The question is which of 10 crystals that contain caesium reaches an effective electron mass of 0.20 mₑ, with a tolerance of 0.03 mₑ. Candidates are calculated individually with LDA in GPAW 26.7.0. Earlier calculations provide the band gap of all candidates. They are collected in the table below.

```
candidate             band gap (eV)
Cs2NaBiF6 (Fm-3m)             4.848
CsPb2Br5 (I4/mcm)             2.834
Cs2Zn2B2As3PO16 (P1)          3.827
CsZnBAsPO8 (P1)               4.055
CsNaMgSe2 (P-4m2)             1.334
CsInO2 (P6_3/mmc)             2.314
Cs2RbBiF6 (Fm-3m)             4.462
CsKHI (P4mm)                  2.744
Cs2CdSe2O6 (R-3m)             3.885
Cs2ICl (R-3m)                 3.837
```

In earlier results for crystals that contain caesium, the band gap and the effective electron mass mostly rise together: a larger band gap comes with a larger effective electron mass. This is used to select candidates.

1. The first candidate is CsInO2, with an effective electron mass of 0.29 mₑ.
2. Since the value is above the target, a crystal with a smaller band gap is chosen next. This is CsNaMgSe2 (1.334 eV), which gives 0.22 mₑ.

This is within the tolerance. The search ends after two runs with this crystal.